Question: which of 15 crystals of three elements has a mean nearest-neighbour distance of 2.80 Å, within 0.03 Å? The mean nearest-neighbour distance is calculated with PET-OMAD-S in UPET, one candidate at a time.

Already known for every candidate is its mean atomic mass:

| candidate | structure | mean atomic mass (u) |
|---|---|---|
| ZrAlNi2 | Heusler | 58.90 |
| MgCdTe2 | Pmc2_1 | 97.98 |
| WMoO4 | Pc | 57.30 |
| K2ZrO3 | Pnma | 36.24 |
| HfSnS4 | P2_1 | 70.91 |
| TaNb2C3 | I4/mmm | 67.13 |
| ZrVSi2 | Pmc2_1 | 49.58 |
| TaNbW12 | Cmmm | 177.14 |
| BaPb3Te4 | Pm-3m | 158.67 |
| ScTaB2 | Pmn2_1 | 61.88 |
| HfPdSi | half-Heusler | 104.33 |
| NaCuI2 | R-3m | 85.08 |
| In2AsP | P4/mmm | 83.88 |
| AlIn7As8 | Pmm2 | 89.38 |
| LaYN2 | P-1 | 63.96 |

In earlier results for crystals of three elements, mean atomic masses and mean nearest-neighbour distances mostly rise together. A higher mean atomic mass thus suggests a larger mean nearest-neighbour distance. The search starts with ZrAlNi2, which gives 2.62 Å. Too low, so next a crystal with a higher mean atomic mass: In2AsP, at 83.88 u. It gives 2.78 Å. This is the crystal sought, and the search stops here after two runs.